For Cs2O (R-3m), we seek the pressure that brings the density to 4.68 g/cm³, allowing a deviation of 0.03 g/cm³. The values come from UPET 0.3.1 calculations with PET-OMat-S. Calculations are available at 0, 0.5, 1 and 1.5 GPa and at no other settings.

A first calculation is made at 0 GPa and returns 4.28 g/cm³. With the current result too low, the next step follows from the fact that pressure raises the density. That step is 1 GPa, and its value is 4.68 g/cm³. That is close enough to the target of 4.68 g/cm³, so no further run is needed.